Calculations with PBEsol in GPAW are used to determine the thickness of a film with (110) faces at which HgS (zinc blende) attains an electron affinity of 4.64 eV, to within 0.04 eV. The calculations, however, can be carried out only at the settings 4.2, 6.2, 8.3 and 10.4 Å, and the answer must therefore be sought among these values.

We begin at 4.2 Å, where the calculation gives 4.16 eV.

The search began at an end of the available settings, where the result proved too low. With every remaining option on the opposite side, the natural next step was 6.2 Å, and it produced 4.65 eV.

This lies within the tolerance, and the search ends here.